# Finding a crystal with a set minimum optical phonon frequency among crystals that contain carbon

The task was to find, among 10 crystals that contain carbon, one whose minimum optical phonon frequency was 64.68 cm⁻¹ within 8.00 cm⁻¹. Candidates were calculated one at a time with PBE+D3(BJ) in CP2K 2026.2. From earlier calculations, the candidates had the following values of volume per atom:

```
candidate	volume per atom (Å³)
SiC (Pnnm)	10.73
Ge3C (P3m1)	17.50
LaC2 (I4/mmm)	16.75
Si4GeC3 (P-43m)	12.56
GeSn4C3 (P-4m2)	19.05
GePb4C3 (P-4m2)	22.18
GeSn2C (P-4m2)	22.27
SiC (wurtzite)	10.24
In2CS (P3m1)	21.08
Si2GeC (P-4m2)	14.92
```

Among crystals that contain carbon, earlier results had shown that the minimum optical phonon frequency was mostly lower where the volume per atom was larger. We used this to pick candidates. The search began with LaC2, at 289.60 cm⁻¹. This was too high, so the next candidate had a larger volume per atom: GeSn2C, at 22.27 Å³. It gave 71.32 cm⁻¹. With this result the crystal was identified, and the search was complete.